The task is to find, among 15 crystals of two elements, a crystal with a formation energy of −0.72 eV/atom within 0.04 eV/atom. We use LDA in Quantum ESPRESSO and treat the candidates one by one. The starting point is the mean nearest-neighbour distance of each candidate, which earlier calculations supply as follows.

| candidate | mean nearest-neighbour distance (Å) |
|---|---|
| BAs (zinc blende) | 2.056 |
| Mo2N (P-31m) | 2.050 |
| TiTa2 (Cmcm) | 2.781 |
| Ta3Nb (P4/mmm) | 2.816 |
| MoP (NiAs type) | 2.429 |
| LaMg2 (P6_3/mmc) | 3.191 |
| SnO2 (I4_1/amd) | 2.045 |
| NiSe (NiAs type) | 2.442 |
| MgZn (CsCl type) | 2.770 |
| ZrSi (Cmcm) | 2.561 |
| V2W (I4/mmm) | 2.584 |
| TiC (rock salt) | 2.131 |
| ZnSe (rock salt) | 2.605 |
| RhRu2 (C2/c) | 2.617 |
| Ti3Pt (Pm-3n) | 2.539 |

Among crystals of two elements, a larger mean nearest-neighbour distance mostly goes with a higher formation energy, as earlier results show. The search uses this relation to choose its candidates. A first calculation, for RhRu2, returns 0.00 eV/atom. Too high a value calls for a smaller mean nearest-neighbour distance. With 2.131 Å, TiC fits, and its calculation yields −0.96 eV/atom. This result is too low, so we turn to a crystal with a larger mean nearest-neighbour distance: MoP, whose mean nearest-neighbour distance is 2.429 Å. It gives −0.73 eV/atom. This crystal matches the target −0.72 eV/atom and ends the search after three runs.